I sought, among 15 crystals that contain antimony, a crystal with a bulk modulus of 54.5 GPa within 3.0 GPa. The bulk modulus was computed with PBEsol in VASP, one candidate at a time. The table below gives the mean nearest-neighbour distance for each candidate, as obtained in earlier calculations.

| candidate | mean nearest-neighbour distance (Å) |
|---|---|
| KSbO3 (R-3) | 2.1250 |
| In4SbAs3 (Pmm2) | 2.6605 |
| NaSbO2 (R-3m) | 2.3862 |
| Mg4Ni3AgSb4 (P-43m) | 2.6275 |
| GaSb (I-4m2) | 2.8270 |
| B4Sb2AsP (I-42m) | 2.0695 |
| NaSbN2 (I-42d) | 2.1133 |
| AlSbN2 (R-3m) | 2.1852 |
| PbSbS2Br (C2/m) | 2.7192 |
| NaSbO3 (R-3) | 2.0627 |
| In6Sb2AsP3 (Cm) | 2.6016 |
| Al3SbAsP (C222_1) | 2.4504 |
| GaB3Sb4 (Amm2) | 2.3224 |
| Ca2AgSb (Heusler) | 3.2215 |
| Al4SbAs2P (Pmm2) | 2.4658 |

To choose among the candidates, I rely on a trend seen in earlier results for crystals that contain antimony: where the mean nearest-neighbour distance is larger, the bulk modulus is mostly lower.

I began with KSbO3, for which the bulk modulus comes out as 71.9 GPa. Since the value exceeds the target, the next candidate should have a larger mean nearest-neighbour distance. I chose GaB3Sb4 (2.3224 Å) and obtained 85.3 GPa. The result for GaB3Sb4 does not follow the rule of thumb and lies further from the target. The mean nearest-neighbour distance is therefore not the only factor, and I continue. As the value is too high, I went on to In6Sb2AsP3, whose mean nearest-neighbour distance of 2.6016 Å is larger. The calculation gives 54.3 GPa. The search is over: this is the crystal that meets the target of 54.5 GPa.